The search covered 12 crystals of the CsCl type, and the aim was an elastic constant C44 of 15.8 GPa, within 3.0 GPa. The elastic constant C44 was obtained for each candidate in turn with SevenNet-l3i5 in SevenNet 0.13.0. Previous calculations supplied the volume per atom of all candidates, which are set out in the following table.

```
candidate  volume per atom (Å³)
FeCo                     11.482
SrMg                     36.794
AlRh                     13.578
GaNi                     12.374
AlIr                     13.731
AlPd                     14.556
SrCd                     33.942
NiSi                     11.293
MgAg                     18.559
AlCo                     11.629
PtSn                     19.314
CoSn                     15.704
```

In choosing among the candidates, use was made of earlier results for crystals of the CsCl type: those with a larger volume per atom had mostly shown a lower elastic constant C44. The first crystal calculated was AlRh. Its elastic constant C44 came out at 89.9 GPa. Too high a value led to SrCd, whose volume per atom of 33.942 Å³ was larger. The calculation gave 15.8 GPa. The search ended with SrCd, whose value of 15.8 GPa was close enough to 15.8 GPa.